Selecting a crystal by surface energy among films with (11-20) faces

The aim is to find, among 14 films with (11-20) faces, one with a surface energy of 0.71 J/m², within 0.10 J/m². Candidates are calculated one at a time with PBEsol in the unnamed code.

From earlier calculations, the mean nearest-neighbour distance is known for every candidate:

```
candidate	crystal structure	film	mean nearest-neighbour distance (Å)
Al4SbAsP2(11-20)	R3m	6.0 Å	2.40
CoNiSi4(11-20)	R-3m	7.5 Å	2.30
AlInSbP(11-20)	R3m	4.2 Å	2.45
BaAgBi(11-20)	P6_3/mmc	7.4 Å	3.00
MoN(11-20)	P6_3/mmc	7.1 Å	2.09
Zn2Cd2TeS3(11-20)	P3m1	4.0 Å	2.34
In2AsN(11-20)	P3m1	3.9 Å	2.18
CdHg4S5(11-20)	R3m	6.2 Å	2.48
GaN(11-20)	wurtzite	8.0 Å	1.89
NaLiCl2(11-20)	R-3m	7.5 Å	2.44
CoSe(11-20)	NiAs type	3.5 Å	2.30
LiAlO2(11-20)	R-3m	5.6 Å	1.84
GaInBiAs(11-20)	R3m	6.6 Å	2.57
V2C(11-20)	CdI2 type	7.1 Å	1.96
```

Earlier results for films with (11-20) faces show that those with a larger mean nearest-neighbour distance mostly have a lower surface energy, and this guides the choice.

1. V2C(11-20) is the first candidate. Its surface energy is 3.77 J/m².
2. Too high. Next comes GaInBiAs(11-20), whose mean nearest-neighbour distance is larger at 2.57 Å, and it gives 0.48 J/m².
3. The last two results, joined by a straight line, suggest a mean nearest-neighbour distance near 2.53 Å. Next is CdHg4S5(11-20) (2.48 Å), the closest remaining, with 0.31 J/m².
4. The result for CdHg4S5(11-20) moved away from the target, against the rule of thumb, so mean nearest-neighbour distance is not all that counts. The search goes on. Since the result is too low, Al4SbAsP2(11-20) is chosen for its smaller mean nearest-neighbour distance (2.40 Å). It gives 0.81 J/m².

The search is complete, since this crystal's result is within the tolerance.